**The thickness of a hydrogen-capped film with (110) faces at which SiC (zinc blende) attains a given band gap**

At what thickness of a hydrogen-capped film with (110) faces does the band gap of SiC (zinc blende) come to 2.433 eV, within 0.040 eV? This is settled by calculations with r2SCAN in GPAW. Structural relaxation had been carried out separately, with PBE. Calculations are available only at 6.2, 9.3, 12.4 and 15.5 Å.

At 6.2 Å, the first run yields 2.885 eV. The first run, at the extreme end of the available settings, gives a value above the target, so only the settings on one side remain. The next is 12.4 Å, which gives 2.217 eV. Since the target falls between the results at 6.2 Å and 12.4 Å, the next run is at 9.3 Å, which gives 2.434 eV. The result meets the target of 2.433 eV within the tolerance, so the search stops here.